Candidates: 14 crystals with the cubic perovskite structure. Target longitudinal speed of sound: 9.53 km/s, within 0.20 km/s. Method: r2SCAN in VASP 6.6.1, one candidate at a time.

Earlier calculations give the mean nearest-neighbour distance of each candidate:

| candidate | mean nearest-neighbour distance (Å) |
|---|---|
| SrPbO3 | 2.29 |
| LaGaO3 | 2.10 |
| CsCdCl3 | 2.85 |
| CsCdI3 | 3.24 |
| BaWO3 | 2.19 |
| CsCdBr3 | 3.00 |
| CaTiO3 | 2.09 |
| CsCdF3 | 2.43 |
| KNiF3 | 2.17 |
| SnPbO3 | 2.20 |
| RbMnF3 | 2.29 |
| CsCaF3 | 2.45 |
| CsNbO3 | 2.23 |
| GdGaO3 | 2.07 |

The choice is guided by earlier results for crystals with the cubic perovskite structure. There, a larger mean nearest-neighbour distance usually means a lower longitudinal speed of sound. SrPbO3 is calculated first. It gives 5.41 km/s. This undershoots. The search turns to CaTiO3, whose mean nearest-neighbour distance is smaller at 2.09 Å. The result is 9.44 km/s. This crystal meets the target of 9.53 km/s. The search stops.